**Finding a crystal with a wanted density among crystals that contain nitrogen**

Using r2SCAN in GPAW 26.7.0, we calculate the density of 12 crystals that contain nitrogen one at a time until we find one at 13.0 g/cm³, within 0.3 g/cm³.

To guide the choice, the table gives the mean atomic mass of every candidate, which we already have.

| candidate | structure | mean atomic mass (u) |
|---|---|---|
| GeSnN2 | Ima2 | 55 |
| TiAlN2 | P4/nmm | 26 |
| HfBN2Cl | I-4m2 | 51 |
| ScAlN2 | P4/mmm | 25 |
| MnNF | Pmn2_1 | 29 |
| AlGa2N3 | I-4m2 | 35 |
| Au4NCl | I-4m2 | 140 |
| ZrHf6N7 | C2/m | 90 |
| GaAlN2 | R-3m | 31 |
| WN2 | P6_3/mmc | 71 |
| NbW2CN2 | Pm | 83 |
| In3P2N | P3m1 | 70 |

Within crystals that contain nitrogen, earlier results link a higher mean atomic mass to a higher density in most cases. This relation shapes the choice of candidates.

1. A first run for MnNF yields 4.9 g/cm³.
2. That is too low, so the next candidate should have a higher mean atomic mass. We chose NbW2CN2, whose mean atomic mass is 83 u, and it gives 12.4 g/cm³.
3. A linear estimate from the two most recent results gives a mean atomic mass of about 87 u. The nearest remaining crystal is ZrHf6N7, with 90 u, and it gives 12.8 g/cm³.

This crystal meets the target within the tolerance, so no further candidates were needed after three runs.